## Adjusting the biaxial strain in the (010) plane to set the mean nearest-neighbour distance of Ir3Te5Se (Cm)

The aim was to find the biaxial strain in the (010) plane that brings the mean nearest-neighbour distance of Ir3Te5Se (Cm) to 2.6183 Å, within a tolerance of 0.0020 Å, on the basis of LAK calculations carried out in VASP 6.6.1. Runs can be carried out only at -1.6, -0.8, 0, +0.8 and +1.6 %, with no intermediate settings.

Starting at 0 %, we obtain 2.6384 Å.

It is known that stretching a crystal usually moves its atoms apart. As the value reached so far is too high, the search moves to the side this points to, where −0.8 % gives 2.6283 Å.

The linear estimate based on the last two runs is about −1.59 %, and the closest setting that can be used, −1.6 %, gives 2.6177 Å.

This value is within the tolerance, so the search ends after three runs.